Take MgCO3 (R-3c). We change its biaxial strain in the (11-20) plane until the mean nearest-neighbour distance is 1.4648 Å, within 0.0003 Å. The calculations are MACE-MPA-0, done in MACE 0.3.16. The catch is that runs exist for -1.5, 0, +1.5 and +3 % and for nothing in between.

The first run is at 0 %. It gives 1.4639 Å.
The value came out too low. What we know is that stretching a crystal usually moves its atoms apart. So +3 % is the sensible next step. It gives 1.4655 Å.
Draw a straight line through the last two runs. It hits the target at about +1.7 %. The nearest setting we can use is +1.5 %, and it gives 1.4648 Å.
That is close enough to the target. The search took three runs.